Which of 9 crystals of space group Pmc2_1 has a maximum zone-centre phonon frequency without LO shift of 322.54 cm⁻¹, within 7.00 cm⁻¹? The maximum zone-centre phonon frequency without LO shift is calculated for one candidate at a time with SevenNet-0 in SevenNet. For each candidate, the bulk modulus is already known from previous calculations. The table below shows these values.

```
candidate  bulk modulus (GPa)
YTiCoNi                   109
Ni4Si3Ge                  156
VCo2NiSi2                 189
Ir4Si3Ge                  131
HfWSi2                    190
Ni3PtGe4                  133
TiWSi2                    197
ZrWSi2                    183
ZrHfSi2                   144
```

The choice is guided by a trend seen in earlier results for crystals of space group Pmc2_1. In these, the maximum zone-centre phonon frequency without LO shift is mostly higher where the bulk modulus is higher. The first candidate is YTiCoNi. Its maximum zone-centre phonon frequency without LO shift comes out as 235.83 cm⁻¹. The next candidate, ZrHfSi2, has a higher bulk modulus of 144 GPa, since the last result was too low. It gives 347.52 cm⁻¹. The straight line through the previous two results points to a bulk modulus of about 136 GPa. The nearest candidate left is Ni3PtGe4, whose bulk modulus is 133 GPa. The result is 239.47 cm⁻¹. The search ends without a match. On the results so far and the rule that guided the search, the wanted crystal should have a bulk modulus between 133 GPa and 144 GPa. None of the untried candidates lies in that range. The closest result was that of ZrHfSi2, at 347.52 cm⁻¹.